## Biaxial strain in the (001) plane and the volume per atom of Ga2AsP (P-4m2)

This search looked for the biaxial strain in the (001) plane that brought the volume per atom of Ga2AsP (P-4m2) to 20.2 Å³, within 0.1 Å³, using PBEsol calculations in ABINIT 10.8.3. The settings open to the runs were limited to -4.5, -3, -1.5 and 0 %.

The search began at 0 %, which gave 21.4 Å³. At this point the result was too high. It is known that stretching a crystal usually gives it more volume, so the search moved to -3 %. This gave 20.6 Å³. The straight line through the two latest points met the target at about -4.5 %. At -4.5 %, the nearest available setting, the result was 20.2 Å³. That value was close enough to 20.2 Å³, and the search stopped there, having taken three runs.